# Finding the biaxial strain in the (100) plane that gives Co5Ru (C2/m) its wanted density

For Co5Ru (C2/m), we search for the biaxial strain in the (100) plane that yields a density of 10.171 g/cm³ within 0.020 g/cm³, running PBEsol calculations in VASP 6.6.1. We restrict the runs to -3, -2, -1 and 0 %, and no intermediate settings are computed.

The first run, at 0 %, gives 10.011 g/cm³.

The value so far is too low. Since stretching a crystal usually lowers its density, the search moves to -1 %, which gives 10.169 g/cm³. This meets the target of 10.171 g/cm³ within the tolerance, so no further runs are needed.